We seek, among 15 crystals of three elements, a crystal whose longitudinal speed of sound is 3.808 km/s, to within 0.100 km/s. Candidates are calculated one after another with rev-vdW-DF2 in CP2K 2026.2.

The following table gives the known mean atomic mass of each candidate.

| candidate | mean atomic mass (u) |
|---|---|
| HfTiN2 (P4/mmm) | 63.6 |
| Cd2TeS (P4/mmm) | 96.1 |
| Na4HF3 (Pm-3m) | 18.7 |
| LiIn2Rh (Heusler) | 84.9 |
| HfTaGe2 (P4/mmm) | 126.2 |
| Ge2SeS (R-3m) | 64.1 |
| BaPd2P2 (I4/mmm) | 82.4 |
| CdHgS2 (P3m1) | 94.3 |
| Si2SnC (Fmm2) | 46.7 |
| Ge4SeS3 (R3m) | 58.2 |
| Mg2AlIn (P2/m) | 47.6 |
| Ta3InC (Pm-3m) | 133.9 |
| SrSnO3 (cubic perovskite) | 50.9 |
| SrZrO3 (cubic perovskite) | 45.4 |
| Li2AlAg (F-43m) | 37.2 |

Among crystals of three elements, a higher mean atomic mass has in earlier results mostly gone together with a lower longitudinal speed of sound. The search draws on this tendency.

The first candidate is Ge2SeS. Its longitudinal speed of sound comes out as 4.965 km/s. Since the value is too high, the next candidate should have a higher mean atomic mass. For Cd2TeS (96.1 u), the result is 3.872 km/s. This meets the target of 3.808 km/s within the tolerance. The crystal sought has been found after two runs.